Searching crystals of two elements for a wanted minimum direct gap

We want to find which of 9 crystals of two elements has a minimum direct gap of 1.8 eV, within 0.1 eV. We calculate the minimum direct gap for one candidate at a time with optB88-vdW in SIESTA 5.4.2. For the geometry, we rely on a prior relaxation with r2SCAN+D3(BJ). Before the search, we collect the known mean atomic mass of every candidate in a table.

```
candidate         mean atomic mass (u)
MoSe2 (R3m)                      84.63
Se3Cl2 (P2_1/c)                  61.56
Te3Cl2 (P2_1/c)                  90.74
Bi2Se3 (Pnma)                   130.97
S3Cl2 (P2_1/c)                   33.42
RuO4 (C2/c)                      33.01
AlSe (C2/m)                      52.98
WS2 (P6_3/mmc)                   82.65
MoSe2 (P6_3/mmc)                 84.63
```

The choice follows a trend from earlier results. In crystals of two elements, the minimum direct gap is mostly smaller when the mean atomic mass is higher. Our first calculation treats AlSe and gives a minimum direct gap of 2.4 eV. Since the last value is too high, the next candidate is Te3Cl2, with a higher mean atomic mass of 90.74 u. We obtain 1.4 eV. A straight line through the last two results places the target at a mean atomic mass of about 75.64 u. Of the remaining candidates, WS2 comes closest (82.65 u), and it gives 1.8 eV. This matches 1.8 eV within the tolerance, so the search ends here after three runs.